At what biaxial strain in the (001) plane does the density of Ni5Pd3 (I4/mmm) reach 9.968 g/cm³, to within 0.008 g/cm³? We answer this with calculations using PBE in VASP. Only the settings -1, -0.5, 0, +0.5 and +1 % are open to calculation, and no values in between can be tried.

Starting at 0 %, we find 10.008 g/cm³. So far the value is too high. Physics gives a clear hint here: stretching a crystal usually lowers its density. Following that hint, we move to +0.5 % and obtain 9.971 g/cm³. This is within the tolerance, and the search ends here after two runs.